Here the density of TiCu (P4/nmm) should come out at 6.70 g/cm³, within 0.01 g/cm³. The unknown is the biaxial strain in the (001) plane. We search for it with PET-MAD-S 1.6 runs in UPET 0.3.1. Runs are only possible at -4.5, -3, -1.5 and 0 %.

At -4.5 %, the starting point, the value is 6.75 g/cm³.

The current value is too high. It is known that stretching a crystal usually lowers its density. This points towards -1.5 %, which gives 6.64 g/cm³.

Fit a straight line to the last two points. It meets the target at about -3.1 %. So the next run is at -3 %, the nearest setting, and gives 6.71 g/cm³.

The target is met, so the search finishes.